The question here is which of 11 hafnium-doped crystals that contain carbon has a change in volume per atom of 1.49 %, within 0.06 %. The change in volume per atom was calculated with PET-OMAD-S in UPET, for one candidate at a time. Earlier calculations give the distance to the site's neighbours of every candidate. These values are collected in the table below.

| candidate | crystal structure | defect | mean distance to neighbours (Å) |
|---|---|---|---|
| Zr2SeC | R-3m | Hf-doped, cell of 28 atoms | 2.2778 |
| Ti3Ta3Si2C4 | P3m1 | Hf-doped, cell of 48 atoms | 2.2516 |
| Zr2CN | R-3m | Hf-doped, cell of 28 atoms | 2.2834 |
| Ti3WC4 | R-3m | Hf-doped, cell of 32 atoms | 2.2138 |
| TaNbVC3 | P3m1 | Hf-doped, cell of 24 atoms | 2.2410 |
| Ta5NbC6 | P2/m | Hf-doped, cell of 24 atoms | 2.2568 |
| Zr3NbC4 | R-3m | Hf-doped, cell of 32 atoms | 2.3034 |
| NbWCN | P3m1 | Hf-doped, cell of 36 atoms | 2.2298 |
| Ti4Mo4C5 | Cm | Hf-doped, cell of 26 atoms | 2.2296 |
| YTaC2 | R-3m | Hf-doped, cell of 28 atoms | 2.2997 |
| TiTaCN | P4/mmm | Hf-doped, cell of 32 atoms | 2.2160 |

Among hafnium-doped crystals that contain carbon, a larger distance to the site's neighbours mostly goes with a smaller change in volume per atom, according to earlier results. This guides which candidate to try next.

We started with Hf-doped Zr3NbC4, which gives −0.23 %. Too low a value calls for a smaller distance to the site's neighbours. The next candidate is Hf-doped TiTaCN, at 2.2160 Å, and it gives 1.30 %. This is too low, so the next candidate should have a smaller distance to the site's neighbours. We chose Hf-doped Ti3WC4, with a distance to the site's neighbours of 2.2138 Å, which gives 1.50 %. The search is complete: this is the crystal being looked for.